At which biaxial strain in the (0001) plane does the mean nearest-neighbour distance of Ga2In2SeS3 (P3m1) reach 2.480 Å, within 0.001 Å? I answer this with PBE+D3(BJ) calculations in VASP 6.6.1. My calculations cover 0, +0.5, +1 and +1.5 % and nothing else.

The first run, at 0 %, gives 2.475 Å. The last result was too low. Since stretching a crystal usually moves its atoms apart, the target lies toward +1 %, and that run gave 2.485 Å. A linear estimate from the last two runs puts the target near +0.50 %, so I run at +0.5 %, the closest available setting. It gives 2.480 Å. That is close enough to the target of 2.480 Å, and the search ends here.

All runs mentioned so far are summarized below, in the order they were done.

\begin{tabular}{lr}
\hline
strain (\%) & mean nearest-neighbour distance (Å) \\
\hline
0 & 2.475 \\
1 & 2.485 \\
0.5 & 2.480 \\
\hline
\end{tabular}